How the pressure sets the volume per atom of Pd (fcc)

For Pd (fcc), we look for the pressure that brings the volume per atom to 14.302 Å³, allowing a tolerance of 0.030 Å³. Each run is an MEAM calculation in LAMMPS 22 Jul 2025. For this question, results are available only for 0, 2.5, 5 and 7.5 GPa.

The first run, at 0 GPa, gives 14.706 Å³. We know that pressure lowers the volume per atom. With the current value too high, this points to 2.5 GPa as the next setting, and the run there gives 14.525 Å³.

Fitting a straight line to the last two points, we expect the target at roughly 5.6 GPa. The closest available choice, 5 GPa, yields 14.359 Å³. The direction was right, but the target is not yet reached. Going on to 7.5 GPa, we obtain 14.205 Å³. The search ends without a matching setting. The settings 5 GPa and 7.5 GPa are neighbours, and the target of 14.302 Å³ lies between their results, but neither result falls within the tolerance. The closer of the two is 5 GPa, with 14.359 Å³. A straight line between the two results would reach the target at about 5.9 GPa.